## Searching crystals that contain molybdenum for a wanted shear modulus

We look for a shear modulus of 80.48 GPa, to within 3.00 GPa, among 10 crystals that contain molybdenum, calculating the candidates one by one with PET-OMAD-S in UPET 0.3.1.

Before starting, we gather the formation energies of the candidates from earlier calculations, as shown in the table below.

| candidate | structure | formation energy (eV/atom) |
|---|---|---|
| Ta2MoB6 | R-3m | −0.5885 |
| TaMo3 | Cmmm | −0.0485 |
| W5MoN6 | P3m1 | −0.2562 |
| AlMoB | Cmcm | −0.4826 |
| Nb2WMoSi8 | Cmm2 | −0.5402 |
| TiTaMo2 | Heusler | −0.1120 |
| MoP2 | C2/m | −0.6380 |
| NbMo3 | Cmmm | −0.0370 |
| TiMo4 | Fmmm | −0.0480 |
| Mo2Si3Ge | Amm2 | −0.4935 |

For crystals that contain molybdenum, earlier results suggest that the shear modulus is mostly lower where the formation energy is higher. We let this guide the search.

For the first candidate, Mo2Si3Ge, the calculation gives 150.14 GPa. The value is too high. TaMo3 has a higher formation energy, namely −0.0485 eV/atom, so it comes next, giving 82.19 GPa. With this result inside the tolerance, the search has found its crystal after two runs.